Search over biaxial strain in the (010) plane for a target minimum direct gap in MgSiN2 (Pna2_1)

Using GPAW with HSE06@PBE, runs for MgSiN2 (Pna2_1) at different values of biaxial strain in the (010) plane are made until the minimum direct gap comes within 0.02 eV of 5.64 eV. Relaxation of the structures was done separately, with PBEsol, ahead of these runs. Only 0, +1, +2 and +3 % are available as settings for the runs.

Run 1, at +1 %, comes out at 5.81 eV. That is too high, and one run does not show which way to move, so a second run goes at +3 %. It gives 5.47 eV. Fitting a straight line to the last pair of runs points to about +2.0 %. At +2 %, the nearest setting on offer, the result is 5.64 eV. Close enough to 5.64 eV. Done after three runs.